Searching crystals with the antifluorite structure for a target bulk modulus

Among 11 crystals with the antifluorite structure, we look for one with a bulk modulus of 126.5 GPa within 5.0 GPa, calculating the bulk modulus with optB86b-vdW in VASP 6.6.1 for one candidate at a time.

The table below collects the mean nearest-neighbour distance of every candidate from earlier calculations.

| candidate | mean nearest-neighbour distance (Å) |
|---|---|
| Ga2Pt | 2.582 |
| Co2P | 2.222 |
| Pd2Si | 2.468 |
| Al2Ru | 2.531 |
| Rh2Sb | 2.600 |
| Rh2As | 2.472 |
| Ru2P | 2.394 |
| Al2Ni | 2.450 |
| Al2Cu | 2.494 |
| Ti2Ni | 2.511 |
| Ga2Au | 2.661 |

For crystals with the antifluorite structure, earlier results link a larger mean nearest-neighbour distance to a mostly lower bulk modulus, and the search relies on this link.

1. We calculate Pd2Si first and obtain 169.2 GPa.
2. The result is too high. A larger mean nearest-neighbour distance points to Al2Ru, with 2.531 Å, and the calculation gives 130.6 GPa.

With this value within the tolerance, the search has found its crystal after two runs.